For K2S (antifluorite) I look for the thickness of a film with (111) faces at which the band gap comes to 3.11 eV, within 0.01 eV, using HSE06@PBE calculations in GPAW 26.7.0. These values rest on structures that had already been relaxed, using LDA rather than the present method. I can only run the calculation at 4.2, 8.3, 12.5 and 16.6 Å, so I will restrict the search to these settings.

I begin at 4.2 Å, which gives 2.81 eV.
Since the first run sat at the edge of the range and fell short, I can only move in one direction. I take 12.5 Å and obtain 3.08 eV.
The value moved towards the target without reaching it, so I go further, to 16.6 Å. It gives 3.10 eV.
That meets the target 3.11 eV within the tolerance, and I stop.

For reference, here are all of these runs in the order I carried them out.

| thickness (Å) | band gap (eV) |
|---|---|
| 4.2 | 2.81 |
| 12.5 | 3.08 |
| 16.6 | 3.10 |